At what pressure does the density of TiTaAl2 (Pmmm) come to 7.32 g/cm³, within 0.01 g/cm³? Calculations with r2SCAN+rVV10 in VASP 6.6.1 answer this. The available settings are limited to 0, 1.5, 3 and 6 GPa.

Our first try is at 0 GPa, which gives 7.25 g/cm³. Our current value is too low, and pressure raises the density. The search therefore moves to 3 GPa, which gives 7.39 g/cm³. From a straight line through the previous two runs, the estimate is about 1.5 GPa. The next run is at 1.5 GPa, as near to it as we can get, giving 7.32 g/cm³. This lies within the tolerance around the target of 7.32 g/cm³, and the search stops after three runs.